This search looks for the strain along [010] under uniaxial stress that gives K2NaGaP2 (Ibam) a volume per atom of 24.962 Å³, within 0.030 Å³. All runs use PBE+D4 in CP2K. The available settings are -3, -1.5, 0, +1.5 and +3 %, and no others can be run.

We start at 0 % and get 25.274 Å³. Given that stretching a crystal usually gives it more volume, and with the last value too high, the search moves on to -3 %. That run gives 24.983 Å³. This is close enough to the target of 24.962 Å³, which ends the search after two runs.